Calculations with PET-OMAD-S in UPET 0.3.1 are performed on one candidate at a time to find which of 9 crystals of four elements has a minimum optical phonon frequency of 55 cm⁻¹, within 3 cm⁻¹. The bulk modulus of each candidate, known from earlier calculations, is listed in the following table.

```
candidate	structure	bulk modulus (GPa)
Ti3VSi3Ge	Pm	131
YScIn2N4	P2/m	176
Ta3NbSiC3	Immm	245
Mg2Hg2Te3Se	Fmm2	39
HfTi3Si2Ge2	Pmm2	126
MgPb3Se2S2	Cm	52
Al2InAs2N	I-4m2	87
Hf2Ta3V3C8	Pm	266
HfSiGe4N8	R3m	240
```

Among crystals of four elements, a higher bulk modulus has been found in earlier results to go mostly with a higher minimum optical phonon frequency, and the selection was guided accordingly.

A value of 44 cm⁻¹ is found for the first candidate, MgPb3Se2S2.

To raise the result, a crystal with a higher bulk modulus is selected: Al2InAs2N (87 GPa). Its calculation yields 57 cm⁻¹.

This crystal is therefore the one that was sought, and the search was concluded after two runs.